The search covers 8 crystals that contain arsenic. The goal is a minimum direct gap of 3.4 eV, within 0.1 eV. One by one, candidates get a G0W0@r2SCAN calculation in VASP 6.6.1. The structures themselves were not relaxed here. That was done before, with HSE06.

We already know the mean atomic mass of all candidates. Here it is.

```
candidate   structure  mean atomic mass (u)
MgSiAs2         I-42d                  50.6
Ga3Sb2As5        Imm2                  82.7
CaAl4As4Se        R3m                  52.7
AlGa2As2P        Imm2                  57.9
MgBe2As2        P-3m1                  38.4
MgAl4As4Se        R3m                  51.1
Al2CuAsSe2      I-4m2                  58.4
Al4Sb2AsP          Cm                  57.2
```

Earlier results for crystals that contain arsenic show a pattern. Those with a higher mean atomic mass mostly have a smaller minimum direct gap. This guides the choice of the next candidate.

1. The first candidate is MgSiAs2. Its minimum direct gap comes out at 1.9 eV.
2. That is too low. So the next crystal should have a lower mean atomic mass. We pick MgBe2As2, with 38.4 u. It gives 3.4 eV.

The result is within the tolerance of the target value. This crystal is the answer.